Setting the band gap of KNaNbSbO6 (F-43m) by varying the biaxial strain in the (110) plane

We look for the biaxial strain in the (110) plane that brings the band gap of KNaNbSbO6 (F-43m) to 3.841 eV, allowing a tolerance of 0.040 eV. The calculations use HSE06@PBE in GPAW 26.7.0. Structural relaxation was carried out earlier with PBE and not repeated for these calculations. Calculations are available only at -1.5, 0, +1.5 and +3 %, so the answer has to be one of these settings.

Starting at 0 %, we find 4.135 eV. Too high so far. Since one run alone does not show which way to go, a second one follows at +1.5 %, yielding 3.854 eV. This is within the tolerance, so the search ends here.